Searching point defects in crystals that contain zinc for a target defect formation energy

Which of these 8 point defects in crystals that contain zinc reaches a defect formation energy of 5.5 eV, to within 0.1 eV? To find out, we run PBE calculations in VASP, one crystal after another.

From earlier calculations, the outward shift of the neighbours of every candidate is already known:

| candidate | crystal structure | defect | mean outward shift of neighbours (Å) |
|---|---|---|---|
| Zn4TeSeS2 | R3m | Se vacancy, cell of 31 atoms | -0.1 |
| Mg3ZnF8 | Pmmm | F vacancy (site 2 of 4), cell of 35 atoms | -0.1 |
| Mg6ZnCdO8 | P4/mmm | Cd-on-Mg antisite (site 1 of 3), cell of 32 atoms | 0.1 |
| Zn5Se2S3 | R3m | S-on-Se antisite (site 1 of 2), cell of 30 atoms | -0.1 |
| Mg3Zn4O7 | R3m | Mg vacancy (site 1 of 3), cell of 41 atoms | 0.3 |
| Mg2Zn3Te4Se | R3m | Te vacancy (site 4 of 4), cell of 29 atoms | -0.3 |
| ZnS | zinc blende | Zn vacancy, cell of 31 atoms | 0.0 |
| ZnCoO3 | R-3 | Co vacancy, cell of 39 atoms | 0.2 |

For point defects in crystals that contain zinc, earlier calculations suggest that outward shift of the neighbours and defect formation energy tend to rise together. The choice of the next candidate follows this trend. The first candidate is the S-on-Se antisite in Zn5Se2S3, and its defect formation energy comes out at -0.2 eV. The result is below the target. Next is the Mg vacancy in Mg3Zn4O7, whose outward shift of the neighbours is larger at 0.3 Å, and it comes out at 8.1 eV. A linear estimate from the last two results points to an outward shift of the neighbours of roughly 0.2 Å. We take the Co vacancy in ZnCoO3, at 0.2 Å the nearest one left, and obtain 5.6 eV. This is the crystal we were looking for, and the search ends here.